To find a crystal among 13 point defects in crystals that contain silicon whose substitution energy equals 3.80 eV within 0.20 eV, we calculated the substitution energy candidate by candidate using PBE in the unnamed code. The following table gives, for each candidate, the change in volume per atom known from earlier calculations.

```
candidate	crystal structure	defect	change in volume (%)
TiSi2O6	C2	F-doped, cell of 36 atoms	4.170
WSiGe	Pmmn	As-doped, cell of 24 atoms	0.316
V5SiB2	I4/mcm	Nb-doped, cell of 32 atoms	1.502
Mg2SiSnO6	R3	Al-doped, cell of 40 atoms	1.288
ZnSiN2	P3m1	Ge-doped, cell of 36 atoms	5.283
PdPt5Si3	C2	Au-doped, cell of 36 atoms	0.724
CoNi4Si10	Immm	Zn-doped, cell of 30 atoms	3.119
NiSi2	fluorite	Co-doped, cell of 24 atoms	-1.102
W3MoSi8	Cmmm	As-doped, cell of 36 atoms	0.687
SiO2	P6_322	N-doped, cell of 36 atoms	0.668
Ti3WSi8	Amm2	Al-doped, cell of 48 atoms	0.219
ZrTiSi2	Pmn2_1	Hf-doped, cell of 32 atoms	0.941
VSiC2	P3m1	In-doped, cell of 32 atoms	2.975
```

Earlier results for point defects in crystals that contain silicon show that those with a larger change in volume per atom mostly also have a higher substitution energy, and this trend guided the choice among the candidates. The first candidate, F-doped TiSi2O6, gives a substitution energy of 1.40 eV. As the value lies below the target, the search continued with Ge-doped ZnSiN2, which has a larger change in volume per atom of 5.283 % and gives 3.76 eV. With agreement within the tolerance, this crystal is the one sought, found after two runs.